To find a crystal among 9 crystals that contain yttrium with an effective hole mass of 0.5 mₑ (within 0.1 mₑ), candidates were calculated one after another at the PBEsol level using CP2K 2026.2. The following table collects the minimum direct gaps of the candidates, which are known from earlier calculations.

```
candidate          minimum direct gap (eV)
YScTa2O8 (Cm)                        3.904
YCuSeO (R3m)                         0.866
YTlGe2N4 (I-4)                       0.833
YNbO4 (Cmmm)                         2.362
YScIn2N4 (R-3m)                      1.900
YScAl2N4 (P2/m)                      0.574
Cs2YAgCl6 (Fm-3m)                    4.026
YGa2InO6 (R3)                        2.411
YTaO4 (I4_1/a)                       4.724
```

Earlier results for crystals that contain yttrium show that those with a larger minimum direct gap mostly have a larger effective hole mass. This guides the choice among the candidates.

Calculated first, YGa2InO6 has an effective hole mass of 1.9 mₑ.

The value lies above the target, and the next candidate, YScAl2N4, has a smaller minimum direct gap of 0.574 eV. It yields 0.5 mₑ.

Since this lies within the tolerance, this crystal is the one that was looked for, and two runs were needed in all.